Nb2AsP (Imm2): mean nearest-neighbour distance controlled by biaxial strain in the (001) plane

Calculations with PBE, carried out in VASP 6.6.1, are used to find the biaxial strain in the (001) plane that brings the mean nearest-neighbour distance of Nb2AsP (Imm2) to 2.5748 Å, within 0.0020 Å. Runs exist for -1, 0, +1 and +2 % only.

A first calculation at 0 % returns 2.5650 Å.

At this point the value is too low. From physics, stretching a crystal usually moves its atoms apart, so +1 % comes next, with a result of 2.5754 Å. That result meets the target of 2.5748 Å within the tolerance, so no further runs are needed.